We searched 9 crystals of space group P4_12_12 for one with a band gap of 1.63 eV, to within 0.20 eV. Candidates were calculated one after the other with r2SCAN in VASP. Below, the candidates are listed together with their volume per atom from earlier calculations.

```
candidate  volume per atom (Å³)
PbH2                      17.31
GeTe2                     35.09
CO2                        7.54
PbF2                      17.64
GeO2                      14.69
ZnP4                      18.24
GeSe2                     27.90
LiAlO2                    10.38
SiO2                      14.39
```

In earlier results for crystals of space group P4_12_12, the volume per atom and the band gap mostly move in opposite directions, so that a larger volume per atom goes with a smaller band gap. We use this to pick candidates.

The search begins with GeSe2. Its band gap is 1.36 eV.

Too low a value calls for a smaller volume per atom. The next candidate is ZnP4, at 18.24 Å³, and it gives 1.17 eV.

The rule of thumb fails for ZnP4, whose result lies further from the target. The volume per atom alone does not determine the outcome, so we proceed with further candidates. Since the result is too low, we moved to a smaller volume per atom and calculated PbH2 (17.31 Å³), obtaining 1.71 eV.

With this result, the crystal is identified after three runs.